For CdAg (CsCl type), I searched for the pressure that gives a maximum zone-centre phonon frequency without LO shift of 144.59 cm⁻¹ within 1.00 cm⁻¹, using calculations with PBEsol in VASP 6.6.1. My calculations are limited to the settings 0, 1.5, 3 and 6 GPa.

I began with a run at 0 GPa, which gave 139.39 cm⁻¹.

The starting setting was already at the limit of the range, and the value was too low, so only one direction was left to search. The run with 1.5 GPa gave 144.59 cm⁻¹.

The result is within the tolerance, which ended the search after two runs.